Finding the share of Hf replaced by Sc at which HfN (rock salt) reaches a target maximum zone-centre vibration frequency

Question: what share of Hf replaced by Sc gives HfN (rock salt) a maximum zone-centre vibration frequency of 513.0 cm⁻¹, within 2.0 cm⁻¹? The runs below use r2SCAN as implemented in the unnamed plane-wave code. Runs are available at 0, 25, 50, 75 and 100 % and at no other settings.

Run one, at 75 %: 549.1 cm⁻¹.
This is too high. A single run does not tell me the direction, so I add a run at 25 % and get 512.1 cm⁻¹.
The search ends at 25 %, which gives 512.1 cm⁻¹, within the tolerance. It took two runs.
Exactly 513.0 cm⁻¹ would lie at roughly 26.2 %, interpolating between runs.